# Finding a crystal with the wanted density among crystals of space group P-42m that contain sulfur

The target was a density of 4.797 g/cm³, within 0.100 g/cm³, and the candidates were 8 crystals of space group P-42m that contain sulfur. I calculated them one at a time with PBEsol in VASP.

I already had the mean atomic mass for all candidates:

| candidate | mean atomic mass (u) |
|---|---|
| ZrHf3S8 | 73.60 |
| Zn4TeSeS2 | 66.53 |
| Ag8SO3 | 78.58 |
| Zr2HfTiS8 | 55.44 |
| Li2VCuS4 | 32.08 |
| Cu8SO3 | 49.04 |
| Au8SO3 | 137.98 |
| MgCdCu4Sn2S8 | 55.30 |

Earlier results for crystals of space group P-42m that contain sulfur showed that those with a higher mean atomic mass mostly had a higher density, so I used that to guide the choice.

1. The search began with Li2VCuS4, for which I got 2.319 g/cm³.
2. That was too low, so I took a crystal with a higher mean atomic mass next: Zr2HfTiS8, with a mean atomic mass of 55.44 u. It gave 4.739 g/cm³.

Since that was close enough to 4.797 g/cm³, this crystal was the one sought.